Which pressure gives VO2 (I4/m) a lattice parameter a of 9.60 Å, to within 0.03 Å? Calculations with PBE in the unnamed code are used to find out. Consider only 0, 5, 10 and 15 GPa, since runs at any other setting are not possible here.

A first calculation at 0 GPa gives 10.12 Å. The current result is too high. It is known that pressure usually shortens the lattice parameters. The search therefore moves to 10 GPa, which gives 9.76 Å. The line through the two most recent results meets the target at roughly 14.4 GPa. Rounded to an available setting, this is 15 GPa, giving 9.60 Å. This meets the target of 9.60 Å within the tolerance. The search ends after three runs.